Which of 12 crystals that contain calcium has a density of states near the Fermi level of 0.650 states/eV per atom, within 0.030 states/eV per atom? Candidates are calculated one at a time with r2SCAN in VASP.

The following table gives the volume per atom of every candidate. These values come from earlier calculations.

```
candidate              volume per atom (Å³)
Ca3Hf3Sn2C2 (P-4m2)                   20.66
Ca2VInO6 (P4/mmm)                     12.38
CaPt2 (cubic Laves)                   18.73
Ca6SiGeN2 (Fm-3m)                     22.09
NaCaNbBiO6 (F-43m)                    14.13
Ca4SnAs (I4mm)                        29.74
SrCaNb2O6 (P4/mmm)                    12.97
CaAuBi (half-Heusler)                 27.55
CaHgBi (half-Heusler)                 31.48
Ca2HgH6 (I4/mmm)                      11.38
Ba3Ca (P6_3/mmc)                      59.80
Ca3Zr3In2C2 (P-4m2)                   21.53
```

Among crystals that contain calcium, a larger volume per atom has mostly gone together with a higher density of states near the Fermi level in earlier results, and the choice was made accordingly. For the first candidate, NaCaNbBiO6, the result is 0.164 states/eV per atom. Since the value is too low, the next candidate should have a larger volume per atom. CaAuBi (27.55 Å³) is chosen and gives 0.100 states/eV per atom. The rule of thumb fails for CaAuBi, whose result is further from the target. So the volume per atom is not the only relevant quantity. Because the result is too low, CaHgBi is calculated next, as its volume per atom of 31.48 Å³ is larger. It gives 0.650 states/eV per atom. With this result the search is complete: this crystal is the one required.